Among 10 crystals that contain tin, which one reaches a minimum direct gap of 3.23 eV within 0.10 eV? TPSS calculations in VASP test one candidate at a time. The geometries used here had been relaxed with PBEsol.

The table lists the known mean atomic mass of every candidate.

| candidate | mean atomic mass (u) |
|---|---|
| Ba3ZrSn2O9 (P4/mmm) | 58.98 |
| Si3SnO8 (P3) | 27.58 |
| Ge2SnO6 (C222) | 40.00 |
| SiSn (P6_3/mmc) | 73.40 |
| SnSiO3 (R-3) | 38.96 |
| LaTaSn2O6 (C2/m) | 65.33 |
| TiSnPb2O6 (P4/mmm) | 67.70 |
| GeSnTe2 (R-3m) | 111.63 |
| Mg2SnH2O5 (Imm2) | 24.93 |
| SnC2O6 (C222) | 26.53 |

The search is guided by a trend seen in earlier results for crystals that contain tin: where the mean atomic mass is higher, the minimum direct gap is mostly smaller.

1. First comes Si3SnO8. Its minimum direct gap is 3.73 eV.
2. Since the value lies above the target, SnSiO3 is chosen next for its higher mean atomic mass of 38.96 u. It yields 3.24 eV.

The result lies within the tolerance, so this crystal is the one sought. The search took two runs.